### Selecting from crystals of space group Pm-3m that contain oxygen by elastic constant C11

Among 8 crystals of space group Pm-3m that contain oxygen, we want one with an elastic constant C11 of 153.5 GPa, give or take 3.0 GPa. The calculations use MACE-MPA-0 in MACE 0.3.16 and treat one candidate per run.

The following table gives the formation energy for each candidate, as obtained in earlier calculations.

| candidate | formation energy (eV/atom) |
|---|---|
| Na3IO | -1.3682 |
| Ba3GeO4 | -2.0318 |
| Sr3ZnO | -1.1442 |
| Sc3InO | -1.5350 |
| Ba3ZnO | -1.0511 |
| Ba3GaO | -1.1683 |
| K3AuO | -0.8050 |
| Ag3IO | -0.1708 |

Among crystals of space group Pm-3m that contain oxygen, a higher formation energy has mostly gone with a lower elastic constant C11 in earlier results, and the search uses this to choose the next candidate. The search begins with K3AuO, whose elastic constant C11 is 37.0 GPa. The target lies above this result, so the search continues with Sc3InO, which has a lower formation energy of -1.5350 eV/atom. It yields 153.5 GPa. This crystal therefore meets the target of 153.5 GPa, and the search is complete after two runs.